# The in-plane stress of CuPt (R-3m) as a function of the biaxial strain in the (0001) plane

The question is this. At which biaxial strain in the (0001) plane does the in-plane stress of CuPt (R-3m) reach 2.3 GPa, within 0.5 GPa? Calculations with LDA in VASP will answer it. Runs are possible at -1, -0.5, +0.5 and +1 %, and at no other setting.

At +1 %, the starting point, the value is 4.2 GPa.

The current value is too high. We recall that more stretching needs more tensile stress. This points to -0.5 % as the next setting, and the calculation gives -2.3 GPa.

Drawing a straight line through the last two points, we expect the target near +0.56 %. The run at +0.5 %, the nearest setting, gives 2.2 GPa.

The target of 2.3 GPa is thus met. The search required three runs.